**Finding a given formation energy among crystals of space group P4/mmm**

The question is which of 11 crystals of space group P4/mmm has a formation energy of −1.5398 eV/atom, within 0.0800 eV/atom. The formation energy is calculated with PBEsol in Quantum ESPRESSO 7.5, one candidate at a time.

Earlier calculations have already provided the mean nearest-neighbour distance of every candidate, summarised in the table that follows.

```json
[
  {"candidate": "Sr2CrAgO4", "mean nearest-neighbour distance (Å)": 2.1878},
  {"candidate": "NbNi2Rh", "mean nearest-neighbour distance (Å)": 2.6023},
  {"candidate": "TiTaN2", "mean nearest-neighbour distance (Å)": 2.1420},
  {"candidate": "NbCo2Cu", "mean nearest-neighbour distance (Å)": 2.5068},
  {"candidate": "HfAlC2", "mean nearest-neighbour distance (Å)": 2.2199},
  {"candidate": "ScAlBi2O6", "mean nearest-neighbour distance (Å)": 2.0596},
  {"candidate": "TaMoN2", "mean nearest-neighbour distance (Å)": 2.1635},
  {"candidate": "TiGa2Ag", "mean nearest-neighbour distance (Å)": 2.7733},
  {"candidate": "K2PtCl4", "mean nearest-neighbour distance (Å)": 2.5539},
  {"candidate": "ScGaN2", "mean nearest-neighbour distance (Å)": 2.1792},
  {"candidate": "BaSrGe2O6", "mean nearest-neighbour distance (Å)": 2.0779}
]
```

Earlier results for crystals of space group P4/mmm show that those with a larger mean nearest-neighbour distance mostly have a higher formation energy, and this guides the choice of candidates.

The search opens with TaMoN2, for which the result is −0.7037 eV/atom.

To bring the result down, a crystal with a smaller mean nearest-neighbour distance is needed, and BaSrGe2O6, with a mean nearest-neighbour distance of 2.0779 Å, gives −2.2747 eV/atom.

By a linear estimate from the last two results, the target corresponds to a mean nearest-neighbour distance near 2.1179 Å. The closest remaining candidate is TiTaN2 (2.1420 Å), which yields −1.5748 eV/atom.

The result lies within the allowed deviation from the target, and this crystal ends the search.